**Screening crystals of space group P3m1 for a set value of maximum zone-centre phonon frequency without LO shift**

The search concerns 12 crystals of space group P3m1. The aim is to find one with a maximum zone-centre phonon frequency without LO shift of 850 cm⁻¹ ± 20 cm⁻¹, calculating the candidates one at a time with PBE in the unnamed code.

The table lists the bulk modulus of each candidate, taken from earlier calculations.

```
candidate,bulk modulus (GPa)
Cd4Hg2TeS5,48
SrCeO3,100
AlInSbN,63
Mg3ZnHg2Se6,45
NaCuCl2,27
Si3SnC2,103
Mg4SiSn3P8,53
In2CO,96
AlGaSbAs,54
CdHgSeS,47
SiPb3Se,20
Zn2CdHgS4,58
```

Earlier results for crystals of space group P3m1 show that those with a higher bulk modulus mostly have a higher maximum zone-centre phonon frequency without LO shift. This guides the choice.

Starting with SrCeO3, the result is 494 cm⁻¹.

Since the value is too low, the search moves to a higher bulk modulus. Si3SnC2, with 103 GPa, gives 839 cm⁻¹.

This crystal fulfils the condition. The search ends after two runs.